For TaNbAs4 (Cm), the thickness of a film with (010) faces is sought at which the mean nearest-neighbour distance comes to 2.572 Å, with a tolerance of 0.002 Å. Each run uses MACE-MPA-0 as implemented in MACE. The available runs are restricted to the settings 5.1, 6.7, 8.4 and 10.1 Å.

At 6.7 Å, the first run yields 2.547 Å. The result lies below the target. To establish the direction, a second calculation is carried out at 5.1 Å, which yields 2.534 Å.

The direction of the last step was wrong. A run at 10.1 Å, on the other side, gives 2.573 Å. This meets the target within the tolerance, and the search is concluded.